The question addressed here is which of 12 crystals that contain silicon reaches a density of 6.4 g/cm³, allowing a deviation of 0.3 g/cm³. Candidates were calculated singly with PET-OMat-S in UPET. The mean atomic mass is available for all candidates and is tabulated here.

```
candidate    structure  mean atomic mass (u)
YCoIrSi2         I-4m2                 79.25
TiRuSi4           R-3m                 43.55
Ni4SiGeO8        F-43m                 33.11
SiO2              C2/m                 20.03
ZrHfSi4           F222                 63.68
Si5Ge6Sn          Pmm2                 57.91
V2Co2SiSn        P-4m2                 61.09
Pd6MoSi6        P6/mmm                 69.46
Pd4Pt2SiGe2         Pm                109.91
PdIrSi2         Pmc2_1                 88.70
HfCoWSi2         I-4m2                 95.49
HfTaSi8C10          Cm                 35.21
```

Within crystals that contain silicon, the mean atomic mass and the density have mostly risen together in earlier results, those with a higher mean atomic mass having a higher density. The next candidate is chosen accordingly.

The first candidate is Pd4Pt2SiGe2, whose density comes out as 11.9 g/cm³.

To lower the result, a candidate with a lower mean atomic mass is needed. Si5Ge6Sn, at 57.91 u, gives 4.2 g/cm³.

Linear estimate from the last two results: a mean atomic mass of about 72.77 u. The closest remaining candidate is Pd6MoSi6, at 69.46 u. It gives 7.6 g/cm³.

The last two results define a straight line. It reaches the target at a mean atomic mass of about 65.38 u. Among those left, ZrHfSi4 is closest, at 63.68 u, and gives 6.4 g/cm³.

Since the value is within the tolerance, this crystal is identified as the one sought, and no further candidates need to be examined.